**Finding the pressure that gives Li5BrCl4 (I4/mmm) a chosen change in volume per atom**

Here is our question. At which pressure does the change in volume per atom of Li5BrCl4 (I4/mmm) reach -9.576 %, within 0.700 %? We answer it with PW91 calculations in VASP. Only the following settings can be chosen for a run: 4, 8, 12 and 16 GPa.

Let us start with 12 GPa. The result is -20.992 %.
We are too low. A single run cannot show the right direction. The second run, at 4 GPa, gives -9.928 %.
This result is within the tolerance. No more runs are needed.